Problem: find the biaxial strain in the (100) plane for which the calculated mean nearest-neighbour distance of NaLiCr2F8 (Immm) lies within 0.0006 Å of 1.9364 Å. Method: PBEsol, in the unnamed code. Only the following settings are available for runs: 0, +0.8, +1.6 and +2.4 %.

The run at 0 % comes first and gives 1.9291 Å. Our current result is too low. We know that stretching a crystal usually moves its atoms apart, and this tells us to move to +0.8 %. There the value is 1.9328 Å. A straight line through the last two runs reaches the target at about +1.58 %. The nearest available setting is +1.6 %, which gives 1.9366 Å. Since this is within the tolerance, the search is finished after three runs.